Finding the strain along [11-20] under uniaxial stress that gives NbMoS4 (P-6m2) the volume per atom we want

So, for NbMoS4 (P-6m2): which strain along [11-20] under uniaxial stress brings its volume per atom to 17.834 Å³, to within 0.010 Å³? We'll work it out with PBE+D3(BJ), using VASP. We can only run it at -1, -0.5, 0, +0.5 and +1 %, so those are the settings to pick from.

First try: -1 %, which gives 17.804 Å³. We know that stretching a crystal usually gives it more volume. With the current value too low, the sensible next step is -0.5 %, and that gives 17.862 Å³. At this point there's nothing left to try: -1 % and -0.5 % are neighbours, 17.834 Å³ lies between their results, and both are outside the tolerance. The nearer one is -0.5 %, giving 17.862 Å³. A linear estimate places the target at about -0.74 %.